Determination of the share of Au replaced by Ag at which Au (fcc) attains a specified transverse speed of sound

At which share of Au replaced by Ag does the transverse speed of sound of Au (fcc) come to 1.61 km/s, to within 0.05 km/s? This is answered here by PET-OMAD-S calculations using UPET. Runs are limited to the following settings: 0, 25, 50, 75 and 100 %.

At 25 %, a value of 1.28 km/s is obtained.

The value is below the target, and the direction of change is not yet known, so 75 % is tried next. It gives 1.79 km/s.

A linear estimate from the last two results places the target near 57 %. The closest setting available is 50 %, which yields 1.59 km/s.

With this result inside the tolerance, the search is complete after three runs.